The goal: among 11 crystals of space group P6/mmm, find a volume per atom of 20.2 Å³. Within 0.4 Å³ is fine. The volume per atom comes from PET-OMat-S, run in UPET, candidate by candidate. For each candidate we already know the mean atomic mass. Here it is:

```json
[
  {"candidate": "MgMn6Sn6", "mean atomic mass (u)": 82.0},
  {"candidate": "PrRh3C2", "mean atomic mass (u)": 78.9},
  {"candidate": "NaHg2", "mean atomic mass (u)": 141.4},
  {"candidate": "Ni6MoSi6", "mean atomic mass (u)": 47.4},
  {"candidate": "YB2", "mean atomic mass (u)": 36.8},
  {"candidate": "Mg2MoB6", "mean atomic mass (u)": 23.3},
  {"candidate": "MoB2", "mean atomic mass (u)": 39.2},
  {"candidate": "LaDyRu6C4", "mean atomic mass (u)": 79.7},
  {"candidate": "RuSn", "mean atomic mass (u)": 109.9},
  {"candidate": "LiC6", "mean atomic mass (u)": 11.3},
  {"candidate": "YC2", "mean atomic mass (u)": 37.6}
]
```

Earlier results on crystals of space group P6/mmm tell us something. Mean atomic masses and volumes per atom mostly rise together there. A higher mean atomic mass points to a larger volume per atom. That guides the search. The first run is YC2, and it gives 10.1 Å³. The value is too low, so we move to a higher mean atomic mass. We take RuSn (109.9 u) and get 20.0 Å³. That matches 20.2 Å³. This is the one. It took two runs.